# The pressure at which Mg5ZnO6 (Cmmm) reaches a target lattice parameter a

We determine the pressure for which the lattice parameter a of Mg5ZnO6 (Cmmm) equals 4.248 Å within 0.003 Å, and we do so by running PET-OMat-S calculations in UPET. The calculations are possible at 0, 2.5, 5 and 7.5 GPa and at no other setting.

At 0 GPa, our first run yields 4.270 Å. The current value is too high, and pressure usually shortens the lattice parameters. The next setting is therefore 5 GPa. It returns 4.227 Å.

From a linear estimate based on the last two runs, we expect the target near 2.6 GPa. We run at 2.5 GPa, the closest available setting, and obtain 4.248 Å. The result falls within the tolerance, so no further run is needed.